Here the target is a volume per atom of 26.506 Å³, within 0.300 Å³. There are 8 crystals of space group Fmm2 to choose from. We work through them one at a time with PBE+D3 in CP2K.

For each candidate we already have the mean atomic mass:

| candidate | mean atomic mass (u) |
|---|---|
| Cu3AsP2Cl2 | 49.8 |
| Cu3SbP2Cl2 | 55.7 |
| Li2Ag2Sn2Sb3As | 90.7 |
| InB6P7 | 28.3 |
| InB6Sb7 | 73.7 |
| Li2Ag2Sn2SbAs3 | 81.4 |
| Cu3BiP2Cl2 | 66.6 |
| InB6N7 | 19.8 |

For crystals of space group Fmm2, earlier results link mean atomic mass and volume per atom. Where the mean atomic mass is higher, the volume per atom is mostly larger too. That steers the search.

First up is Cu3AsP2Cl2, with a result of 20.086 Å³.

That is too low. So we pick a crystal with a higher mean atomic mass: InB6Sb7, whose mean atomic mass is 73.7 u. It gives 24.012 Å³.

A straight line through the last two results puts the target at a mean atomic mass of about 88.9 u. Of the candidates left, Li2Ag2Sn2Sb3As comes nearest, at 90.7 u, and it gave 26.488 Å³.

That matches 26.506 Å³. The search ends after three runs.